For SbSBr (Pnma), the biaxial strain in the (100) plane that gives a minimum direct gap of 1.834 eV, within 0.005 eV, is sought here with PBE+D3(BJ) in VASP. The accessible settings are limited to -1.2, 0, +1.2 and +2.4 %, and no intermediate values can be run.

The first run, at +2.4 %, gives 1.724 eV. With the first run at the end of the available range and its result too low, all remaining candidates lie on one side. 0 % is tried next and gives 1.802 eV.

From a linear estimate through the last two runs, the target lies near -1.0 %. The run at -1.2 %, the closest available, gives 1.832 eV. That result lies within the tolerance, so the search stops here after three runs.